At which share of F replaced by O does Ag2F (CdI2 type) have a density of states near the Fermi level of 0.42 states/eV per atom? A deviation of up to 0.02 states/eV per atom is accepted. The search uses r2SCAN calculations run in VASP. Only the settings 0, 25, 50, 75 and 100 % are available for runs.

A first run at 25 % gives 0.13 states/eV per atom.

This value is too low. One run does not show which way to go. A second run is therefore made at 75 %. It gives 0.42 states/eV per atom.

The setting 75 % gives 0.42 states/eV per atom. The target is met after two runs.